Density of Ir2Si (P6_3/mmc) as a function of pressure

The task for Ir2Si (P6_3/mmc) is to find the pressure that brings its density to 17.60 g/cm³, within 0.05 g/cm³, using LDA calculations in SIESTA. Only 0, 5, 10 and 20 GPa are available as settings for the runs.

Starting point 5 GPa yields 17.37 g/cm³. Because pressure raises the density, a value that is too low means stepping toward 10 GPa. Result: 17.62 g/cm³.

Close enough to 17.60 g/cm³. Done after two runs. By interpolation, the setting for exactly 17.60 g/cm³ is about 9.60 GPa.